For LaNbO4 (I4_1/a), the biaxial strain in the (001) plane is sought at which the minimum direct gap equals 4.111 eV within a tolerance of 0.007 eV. The minimum direct gap is calculated with PBEsol using SIESTA. Structural relaxation had been performed separately, with PBE, before the values reported here were computed. Calculations are available only at -1, 0, +1 and +2 %.

Starting at -1 %, the calculation gives 4.157 eV. A value that is too high at the very edge of the range leaves only one direction open. Accordingly, +1 % is tried next, with a result of 4.065 eV.

A straight line through the two most recent results suggests the target near 0.0 %. The closest available setting is at 0 %, and there the value is 4.111 eV. The result meets the target of 4.111 eV within the tolerance, so the search stops after three runs.

For reference, all runs are collected in the table below in chronological order.

```
strain (%)	minimum direct gap (eV)
-1	4.157
1	4.065
0	4.111
```